Which biaxial strain in the (010) plane gives Ni2SiGe (Pmc2_1) a mean nearest-neighbour distance of 2.315 Å within 0.001 Å? Calculations with MACE-MPA-0 in MACE answer this. Runs are restricted to 0, +1, +2 and +3 %, with no intermediate settings possible.

The search begins at +1 %, with a result of 2.321 Å.
The current value is too high. It is known that stretching a crystal usually moves its atoms apart. Accordingly, 0 % comes next and yields 2.315 Å.
That matches the target of 2.315 Å within the tolerance, and the search stops here.